The question addressed here is at which strain along [111] under uniaxial stress the volume per atom of Ge (diamond) comes to 23.930 Å³ within 0.030 Å³. Calculations with PBE in GPAW 26.7.0 provide the answer. Calculations are available only at the settings -1.6, -0.8, 0, +0.8 and +1.6 %.

The opening run is made at 0 % and gives 23.995 Å³. It is known that stretching a crystal usually gives it more volume. As the result so far is too high, the search moves to -1.6 %, where the value is 23.746 Å³. As -1.6 % and 0 % give results on either side of the target, the next setting is -0.8 %. It yields 23.867 Å³. The search concludes without success. The target of 23.930 Å³ lies between the values for the adjacent settings -0.8 % and 0 %, and both miss it by more than the tolerance. The closer value, 23.867 Å³, belongs to -0.8 %. A linear estimate puts the required setting at about -0.41 %.